Which biaxial strain in the (100) plane brings the density of Al2Ru (Fddd) to 6.20 g/cm³? We accept results within 0.01 g/cm³. Each run is done with the unnamed plane-wave code at the r2SCAN+SOC level. Only the settings -1, -0.5, 0, +0.5 and +1 % are available for runs.

At 0 %, the first calculation gives 6.24 g/cm³.

The last result is too high. The relevant physics is that stretching a crystal usually lowers its density. +1 % lies on the side this suggests. Its result is 6.15 g/cm³.

The last two runs suggest, by a straight line, a setting of about +0.44 %. The closest we can use is +0.5 %. It gives 6.20 g/cm³.

That is close enough to 6.20 g/cm³. We stop after three runs.